The goal is a volume per atom of 58.92 Å³ for Cs4SnPI3 (P-6m2), within 0.02 Å³. We look for the strain along [0001] under uniaxial stress that gives it. The runs use PBE in GPAW 26.7.0. There are runs at 0, +0.5, +1 and +1.5 %. Those are the only settings we can use.

The first run is at 0 %. It gives 58.78 Å³. Right now we are too low. From physics, stretching a crystal usually gives it more volume. So the next run should use +1 %. That run gives 59.09 Å³. Draw a straight line through the last two runs. It hits the target at about +0.45 %. The nearest setting we can use is +0.5 %, and it gives 58.93 Å³. That result falls inside the tolerance. The search ends here, with three runs in total.